At which biaxial strain in the (0001) plane does the volume per atom of In2AsP (P3m1) come to 28.24 Å³, within 0.06 Å³? Runs with r2SCAN in the unnamed plane-wave code were made to find out. No runs were possible between or beyond the listed settings, which were 0, +1, +2 and +3 %.

The run at 0 % came first and gave 27.09 Å³. The next setting, +1 %, was chosen on the side indicated by the fact that stretching a crystal usually gives it more volume, as the value so far was too low. It gave 27.48 Å³. A straight line through the last two runs reached the target at about +2.9 %. The nearest setting available, +3 %, gave 28.26 Å³. This was within the tolerance, and the search ended after three runs.